# A target Fermi velocity among crystals of space group C2/m

Among 9 crystals of space group C2/m, we look for one with a Fermi velocity of 8.178 ×10⁵ m/s, to within 0.300 ×10⁵ m/s. Each candidate is calculated in turn, with PBEsol in GPAW.

We start from known values. Earlier calculations give the following mean nearest-neighbour distances:

```
candidate  mean nearest-neighbour distance (Å)
TiAl                                     2.739
In3Au                                    2.872
MnCoNi2                                  2.440
Al3Ni                                    2.567
InSn                                     3.287
Se                                       2.662
Cu3Ag                                    2.568
In2Cu                                    2.689
ZnCuS2                                   2.315
```

Earlier results for crystals of space group C2/m show that those with a larger mean nearest-neighbour distance mostly have a higher Fermi velocity. We use this to guide the choice.

We begin with In2Cu, which gives 10.760 ×10⁵ m/s.

Too high, so we move to a smaller mean nearest-neighbour distance and try MnCoNi2 (2.440 Å), which gives 2.334 ×10⁵ m/s.

A linear estimate from the last two results points to a mean nearest-neighbour distance of roughly 2.613 Å. The closest remaining candidate is Cu3Ag, at 2.568 Å, which gives 10.229 ×10⁵ m/s.

By a linear estimate, the target should sit at a mean nearest-neighbour distance near 2.535 Å. So we try Al3Ni, whose mean nearest-neighbour distance of 2.567 Å is closest, and obtain 6.595 ×10⁵ m/s.

Let's close this search. Our rule and the runs so far tell us the right crystal should sit between 2.567 Å and 2.568 Å in mean nearest-neighbour distance. There is no remaining candidate in that interval. Of everything we computed, Al3Ni came closest, with 6.595 ×10⁵ m/s.